Calculations with PBE, run in GPAW, are used here to find the biaxial strain in the (110) plane that brings the density of ZnSe (zinc blende) to 5.19 g/cm³ within 0.01 g/cm³. The calculations can only be run at a fixed set of settings: -2.25, -1.5, -0.75 and 0 %.

At 0 %, the starting point, the result is 5.09 g/cm³.

It is well established that stretching a crystal usually lowers its density. Given that the current value is too low, -1.5 % is the natural next choice, and it yields 5.19 g/cm³. This lands close enough to the target of 5.19 g/cm³, and the search stops there.